## Finding the biaxial strain in the (0001) plane at which AlBi3O6 (R3) reaches a target band gap

We look for the biaxial strain in the (0001) plane at which AlBi3O6 (R3) has a band gap of 2.228 eV. A difference of 0.020 eV is allowed. The runs use PBE in VASP 6.6.1. The available settings are -3, -1.5, 0, +1.5 and +3 %. Runs at any other setting are not possible.

The first setting is 0 %. It gives 2.335 eV. This is too high. One run does not show which way to go, so we try -1.5 %. It gives 2.461 eV. The linear estimate from the last two runs is about +1.3 %. The closest setting we can use is +1.5 %. There the result is 2.219 eV. The result at +1.5 %, 2.219 eV, lies within the tolerance. We stop after three runs.